The goal is an effective hole mass of 0.14 mₑ, to within 0.03 mₑ, among 13 crystals that contain arsenic. Candidates are calculated one after another with LDA in CP2K 2026.2. Previous calculations provide the band gap for each candidate, shown in the table.

```
candidate           band gap (eV)
AlGaInAs3 (Imm2)             0.47
SbAsI6 (R3)                  1.78
Zn2SiGeAs4 (Pc)              0.64
Al3GaSb2As2 (Cmm2)           0.44
AsI3 (R-3)                   1.90
Al4SbAs3 (Cm)                1.09
GaInAsP (P-4m2)              0.32
CaSiAs2 (I-42d)              0.66
KMgAs (P4/nmm)               1.26
AlGa2As3 (I-4m2)             0.87
Ga3AlAs4 (R3m)               0.67
CuBiAsCl (P3m1)              0.60
B3SbAsP (P3m1)               0.52
```

Earlier results for crystals that contain arsenic show that those with a larger band gap mostly have a larger effective hole mass. This guides the choice of candidates. The first candidate is SbAsI6, with an effective hole mass of 0.78 mₑ. Too high, so next comes a crystal with a smaller band gap: Ga3AlAs4, at 0.67 eV. It gives 0.10 mₑ. The result is below the target. We move to a larger band gap and take Al4SbAs3 (1.09 eV), which gives 0.23 mₑ. A straight line through the last two results puts the target at a band gap of about 0.80 eV. Nearest among the rest is AlGa2As3 (0.87 eV), which gives 0.13 mₑ. The crystal fits the target 0.14 mₑ. The search is finished.